### Finding the biaxial strain in the (001) plane that sets the volume per atom of AgW3 (P2/m)

We wish to know the biaxial strain in the (001) plane at which the volume per atom of AgW3 (P2/m) comes to 16.724 Å³, give or take 0.020 Å³. Calculations with EAM, carried out in LAMMPS, will settle the question. Runs are available at -0.5, 0, +0.5 and +1 % only, so the answer must be sought among these settings.

A first calculation at -0.5 % yields 16.628 Å³.

It is known that stretching a crystal usually gives it more volume. With the present result too low, that points us towards 0 %, and the calculation there gives 16.730 Å³.

This lies within the tolerance, so we are finished after two runs.

If we interpolate between the calculated points, exactly 16.724 Å³ corresponds to about -0.029 %.